Take 12 crystals of three elements. We're looking for a minimum direct gap of 1.8 eV, to within 0.1 eV. We compute one candidate at a time, with PBEsol+D3(BJ) in PySCF. The structures weren't relaxed with the same method. That was done beforehand with PBEsol. For each candidate we already know the mean atomic mass. Here it is:

| candidate | mean atomic mass (u) |
|---|---|
| AlGa2Sb3 (P3m1) | 88.62 |
| Sr3TeO2 (P-3m1) | 70.41 |
| Si3SnC4 (P3m1) | 31.38 |
| Sr3SO2 (P-3m1) | 54.49 |
| InAgS2 (I-42d) | 71.70 |
| Sr3SeO2 (P-3m1) | 62.30 |
| Al3In2P5 (R3m) | 46.55 |
| AlGa2P3 (P3m1) | 43.23 |
| CaSb2O6 (P-31m) | 42.18 |
| Cs2PbCl6 (Fm-3m) | 76.19 |
| GaAlN2 (P3m1) | 31.18 |
| LaAlO3 (cubic perovskite) | 42.78 |

Earlier results on crystals of three elements tell us something. Mean atomic masses and minimum direct gaps mostly move in opposite directions there. A higher mean atomic mass points to a smaller minimum direct gap. That guides the search. Let's begin with Si3SnC4. We get 2.5 eV. That's above the target. We go for a higher mean atomic mass: LaAlO3, with 42.78 u. Result: 3.4 eV. The result for LaAlO3 moved away from the target. That goes against the rule of thumb. So the mean atomic mass isn't all that counts. We keep going. Being above the target, this result points to a higher mean atomic mass. InAgS2, with 71.70 u, was therefore calculated next and gives 0.2 eV. Draw a straight line through the last two results. Target at a mean atomic mass of about 57.24 u. So we take Sr3SO2, whose mean atomic mass is 54.49 u. That gives 2.7 eV. A linear estimate from the last two results says: mean atomic mass near 60.69 u. The nearest candidate left is Sr3SeO2, with 62.30 u. Result: 1.8 eV. That matches 1.8 eV. This is the one. It took five runs.